### Selecting a crystal by mean nearest-neighbour distance from crystals of three elements

Among 13 crystals of three elements, one with a mean nearest-neighbour distance of 2.48 Å, within 0.02 Å, was sought by calculating candidates in sequence with SevenNet and SevenNet-l3i5.

The following table gives the known mean atomic mass for every candidate.

```
candidate  structure  mean atomic mass (u)
YNbO4         P2_1/c                  41.0
Hf4Ni3P8       P-4m2                  75.9
CdSiP2         P-4m2                  50.6
W3Si5Ge         Fmm2                  85.0
MgCrO4          Cmcm                  23.4
NiRuGe2       Pmn2_1                  76.3
InBiF4          Cmmm                  66.6
Ti3SiO4         Imm2                  29.5
LuZrPt4         C2/m                 174.4
CaCoO2        P4/mmm                  32.8
MnZn4S5         P3m1                  47.7
Zn7Se5S2         R3m                  65.5
SiGe9Sn2          Cm                  76.6
```

The choice was guided by earlier results for crystals of three elements, in which a higher mean atomic mass mostly came with a larger mean nearest-neighbour distance.

A first calculation for MnZn4S5 gave 2.37 Å. As the result was below the target, the next candidate needed a higher mean atomic mass. Zn7Se5S2, with 65.5 u, gave 2.43 Å. A straight line through the last two results put the target at a mean atomic mass of about 80.3 u. Of the remaining candidates, SiGe9Sn2 came nearest (76.6 u) and gave 2.49 Å. That places the crystal within the tolerance, and the search among the candidates ended there.